The goal is to find, among 10 crystals of three elements, one with a minimum direct gap of 0.841 eV to within 0.100 eV. We compute the minimum direct gap candidate by candidate, using PBE+D3(BJ) in CP2K. One thing to keep in mind is that the structures were relaxed beforehand with a different method, PBEsol. Already known for each candidate is its mean atomic mass, shown below.

| candidate | mean atomic mass (u) |
|---|---|
| Mg3Zn2O5 (Immm) | 28 |
| CaCd2Sb2 (P-3m1) | 102 |
| Cd4HgTe5 (I-4) | 129 |
| Mg5Zn3O8 (R3m) | 28 |
| LiAgTe (half-Heusler) | 81 |
| AlGaO3 (C2/m) | 29 |
| MgZn3O4 (Cm) | 36 |
| Mg5SeS4 (R3m) | 33 |
| Na2PbO2 (P2_12_12_1) | 57 |
| Rb4HCl3 (P4/mmm) | 56 |

Going by earlier results for crystals of three elements, those whose mean atomic mass is higher mostly have a minimum direct gap that is smaller. That steers the next pick.

The search opens with AlGaO3, with a minimum direct gap of 3.578 eV.

The value is too high. A crystal with a higher mean atomic mass is taken next, Cd4HgTe5 (129 u), and gives 0.457 eV.

This undershoots. The search turns to CaCd2Sb2, whose mean atomic mass is lower at 102 u. The result is 0.352 eV.

Here the rule of thumb fails, since CaCd2Sb2 ends up further from the target, so something besides the mean atomic mass plays a part. Because the result was too low, I looked for a lower mean atomic mass and chose LiAgTe at 81 u. I got 0.776 eV.

So this is the crystal we were looking for.